The objective is a band gap of 1.672 eV for Sc2AlInN4 (P-4m2), to within 0.005 eV, by adjusting the strain along [100] under uniaxial stress. Each run is a PBE calculation in GPAW 26.7.0. Calculations are available only at the following settings: -2.25, -1.5, -0.75 and 0 %.

At 0 %, the initial run gives 1.696 eV. With the first run at the limit of the range giving too high a value, the remaining settings all lie on one side of it. Of these, −1.5 % is taken next. The result is 1.635 eV. The linear estimate based on the last two runs is approximately −0.59 %. The closest setting that can be used is −0.75 %, and it yields 1.669 eV. This is within the tolerance of the target, and the search ends.